## Finding the pressure that gives NbWO4 (P2_1/c) the required lattice parameter c

The question is at which pressure the lattice parameter c of NbWO4 (P2_1/c) reaches 5.0452 Å, within 0.0020 Å. We answer it with PBE calculations in VASP. For this question, the choice is limited to 0, 2, 4 and 6 GPa, since those are the only settings at which runs are possible.

At 0 GPa, the result is 5.0561 Å.

At this point the result is too high. It is known that pressure usually shortens the lattice parameters. Following that, the next run uses 2 GPa, and the value there is 5.0454 Å. That meets the target within the tolerance, which ends the search after two runs.